This search looks for a band gap of 0.77 eV, within 0.09 eV, among 16 crystals that contain selenium. Each candidate is calculated in turn with AM05 in Elk. The geometries come from an earlier relaxation with r2SCAN. We list the candidates together with their known mean atomic masses.

<table>
<tr><th>candidate</th><th>mean atomic mass (u)</th></tr>
<tr><td>Ba2ZrTiSe6 (Fm-3m)</td><td>89</td></tr>
<tr><td>Ag4TeSe5 (I4/m)</td><td>95</td></tr>
<tr><td>ZnSe (zinc blende)</td><td>72</td></tr>
<tr><td>Ca2MgSe3 (P-3m1)</td><td>57</td></tr>
<tr><td>Be2Hg2SeS3 (P3m1)</td><td>74</td></tr>
<tr><td>Sr2SeS (P4/mmm)</td><td>72</td></tr>
<tr><td>AgAu3Se2 (R-3m)</td><td>143</td></tr>
<tr><td>Cu4TeSe5 (I4/m)</td><td>78</td></tr>
<tr><td>AlAgSe2 (P-4m2)</td><td>73</td></tr>
<tr><td>CdPbSeS (Pmm2)</td><td>108</td></tr>
<tr><td>GeSnTeSe (P4/mmm)</td><td>99</td></tr>
<tr><td>CdSe (NiAs type)</td><td>96</td></tr>
<tr><td>Mg2Hg2SeS3 (P3m1)</td><td>78</td></tr>
<tr><td>Zn2Hg2SeS3 (P3m1)</td><td>88</td></tr>
<tr><td>Sr2PdSe3 (Immm)</td><td>86</td></tr>
<tr><td>Li3AgSe2 (R-3m)</td><td>48</td></tr>
</table>

Among crystals that contain selenium, those with a higher mean atomic mass mostly have a smaller band gap, according to earlier results. The search uses this trend.

We compute Be2Hg2SeS3 first and obtain 0.46 eV.

This falls short of the target. The next candidate has a lower mean atomic mass. We choose ZnSe, with 72 u, which yields 1.28 eV.

The value lies above the target, so we move to a higher mean atomic mass. AlAgSe2 has 73 u and gives 0.78 eV.

This lies within the tolerance, so this crystal is the one looked for.